# Worked example: choosing from films with (100) faces by ionisation energy

Here we search 8 films with (100) faces for an ionisation energy of 5.4 eV, allowing 0.1 eV either way. Every calculation is an r2SCAN+D4 run in VASP, made for one candidate before moving on. All geometries were taken from earlier relaxations with PBE.

The table below gives the band gap of each candidate, taken from earlier calculations.

```
candidate        crystal structure                    film  band gap (eV)
MgO(100)                  P4_2/mnm                  11.1 Å          3.569
LaCuSO(100)                 P4/nmm                   8.0 Å          1.879
Al5SbAsP3(100)                   –  8 Å, Sb at the surface          1.516
Li2SO4(100)                 P2_1/c                   8.1 Å          6.601
Al5As2P3(100)                    –  8 Å, As at the surface          1.671
Zn4HgTeSe4(100)               Imm2                   8.4 Å          1.467
Cd2HgTe3(100)                I-4m2                   9.4 Å          1.338
CaMgH4(100)                 P2_1/m                  11.5 Å          3.063
```

Previous results for films with (100) faces suggest that a larger band gap generally accompanies a higher ionisation energy. The choice of candidate is guided by this.

The first candidate is CaMgH4(100), whose ionisation energy comes out at 6.1 eV. The result is above the target. The next candidate should have a smaller band gap, and Al5As2P3(100), at 1.671 eV, gives 5.9 eV. That is too high, so we turn to a crystal with a smaller band gap: Cd2HgTe3(100), whose band gap is 1.338 eV. It gives 5.4 eV. With this result we have found the crystal sought, and the search ends.